### Finding the pressure that gives YAlO3 (cubic perovskite) its wanted band gap

This search asks at which pressure YAlO3 (cubic perovskite) reaches a band gap of 3.479 eV, within 0.005 eV. VASP 6.6.1 with r2SCAN supplies the values. Only the settings 0, 5, 10, 15 and 20 GPa are available for a run, and the search stays within them.

We start at 0 GPa and obtain 3.419 eV.

The search starts at the end of the available range, but the value there is too low. As a result, every remaining candidate lies on one side, and 10 GPa comes next. It yields 3.476 eV.

This meets the target of 3.479 eV within the tolerance, after two runs in total.